In this example, the biaxial strain in the (001) plane is sought at which the mean nearest-neighbour distance of TiN (rock salt) reaches 2.118 Å, within 0.001 Å. The question is answered by calculations with PBE in GPAW. The choice of settings is limited, since a run can be set up only at 0, +0.75, +1.5 and +2.25 %.

A value of 2.111 Å is found in the first run, which is made at +1.5 %. The result is too low, but with only one run it is not known which way the setting should be changed. A second run is therefore made at +0.75 %, and 2.118 Å is obtained. The result is close enough to the target, 2.118 Å, and no further runs are needed. In total, two runs were made.